# Which of the crystals that contain thallium reaches a target band gap

We search among 8 crystals that contain thallium for one with a band gap of 3.94 eV within 0.09 eV, computing one candidate at a time with G0W0@PBE in ABINIT 10.8.3. The crystal structures stem from an earlier relaxation with PBE.

Each candidate comes with a known mean atomic mass, as listed here:

| candidate | structure | mean atomic mass (u) |
|---|---|---|
| TlClO4 | F-43m | 50.6 |
| CsTlCl2 | P-3m1 | 102.0 |
| Tl2BrCl | P4/mmm | 131.0 |
| CsTlI2 | P4/mmm | 147.8 |
| CsTlBr2 | P-3m1 | 124.3 |
| CsTlI2 | P-3m1 | 147.8 |
| TlCl | zinc blende | 119.9 |
| TlPbI3 | cubic perovskite | 158.5 |

Among crystals that contain thallium, a higher mean atomic mass has mostly gone together with a smaller band gap in earlier results, and the search makes use of this.

We start with TlPbI3. The calculation gives 2.06 eV.

Since the result is too low, we go to a lower mean atomic mass: TlCl, at 119.9 u, gives 5.20 eV.

The last two results define a line that meets the target at a mean atomic mass of roughly 135.4 u. We choose Tl2BrCl, with 131.0 u, and get 3.27 eV.

A straight line through the two latest results points to a mean atomic mass near 127.1 u. Of the candidates left, CsTlBr2 (124.3 u) fits best. It gives 4.90 eV.

We end the search after four runs with no crystal found. Applied to the values obtained, the rule that guides the search requires a mean atomic mass between 124.3 u and 131.0 u. All untried candidates lie outside this window. The closest value is Tl2BrCl's, 3.27 eV.